Searching over biaxial strain in the (0001) plane for a target strain normal to the plane in HgGeS (P3m1)

The task is to find the biaxial strain in the (0001) plane at which HgGeS (P3m1) has a strain normal to the plane of -2.7 %. A result within 0.2 % counts. We use r2SCAN+rVV10 in the unnamed code. The available settings are -2.4, -1.2, +1.2 and +2.4 %. No values in between can be computed here.

The first run is at -2.4 %. It gives 2.1 %. Physics tells us that a crystal that is stretched in a plane usually gets thinner across it. The value is too high, so we step to +1.2 %. The result is -1.3 %. Fit a straight line to the last two points. The target falls at roughly +2.7 %. So we run at +2.4 %, the nearest setting. We get -2.8 %. The result lies within the tolerance. The search is over after three runs.